### Determination of the biaxial strain in the (001) plane at which In2AuSb2 (P-1) attains a specified strain normal to the plane

The strain normal to the plane of In2AuSb2 (P-1) is to be brought to 1.86 %, within 0.20 %, by adjusting the biaxial strain in the (001) plane. Each run is a PET-OMAD-S calculation in UPET 0.3.1. The available runs are limited to the settings -1.5, -0.75, +0.75 and +1.5 %.

The search begins at +0.75 %, which gives -0.76 %.

The last value was too low, and a crystal that is stretched in a plane usually gets thinner across it. Accordingly, -1.5 % is tried next and yields 1.77 %. That result lies within the tolerance, and the search is complete.